Question: at which pressure does the lattice parameter a of SnPbSeS (P-6m2) reach 3.7773 Å, within 0.0040 Å? Answered by calculations with r2SCAN+rVV10 in VASP. Runs can be made only at 0, 0.5, 1 and 2 GPa.

First result, at 1 GPa, is 3.8140 Å. The value so far is too high. Since pressure usually shortens the lattice parameters, the next setting is 2 GPa, on the side this indicates. It gives 3.7759 Å. This is close enough to the target, and the search ends here after two runs.